Among 9 arsenic-doped crystals, a crystal is sought whose substitution energy lies within 0.05 eV of 1.07 eV. The substitution energy is obtained candidate by candidate from PET-OMat-S+D3(BJ) calculations in UPET. The table below records the change in volume per atom of the candidates, taken from earlier calculations.

| candidate | crystal structure | defect | change in volume (%) |
|---|---|---|---|
| GaTlTeSe | P-6m2 | As-doped, cell of 32 atoms | -1.556 |
| WTeS | P-3m1 | As-doped, −2.25% biaxial strain in the (0001) plane, cell of 24 atoms | -0.524 |
| Mg2Zn2HgSe5 | I-4m2 | As-doped, cell of 50 atoms | 0.170 |
| GaCuTeS | I2_12_12_1 | As-doped, cell of 32 atoms | 0.691 |
| MoTeSe | P-6m2 | As-doped, cell of 24 atoms | -0.714 |
| Sb2Te2S | R3m | As-doped, cell of 35 atoms | -1.546 |
| WSeS | C2/m | As-doped, cell of 24 atoms | 0.513 |
| MoSe2 | R3m | As-doped, −0.75% biaxial strain in the (0001) plane, cell of 36 atoms | -0.329 |
| CdSe | zinc blende | As-doped, cell of 32 atoms | 0.128 |

Among arsenic-doped crystals, earlier results indicate that a larger change in volume per atom mostly goes with a higher substitution energy. The selection of candidates is guided accordingly. The first candidate is As-doped CdSe, whose substitution energy comes out as 1.80 eV. Because the result is too high, a candidate with a smaller change in volume per atom followed, namely As-doped WTeS with -0.524 %. The calculated value is -0.21 eV. From a linear estimate through the last two points, a change in volume per atom of about -0.109 % is expected to meet the target. As-doped MoSe2, with -0.329 %, lies closest, and it gave 1.06 eV. This identifies the crystal sought, and no further candidates need to be examined.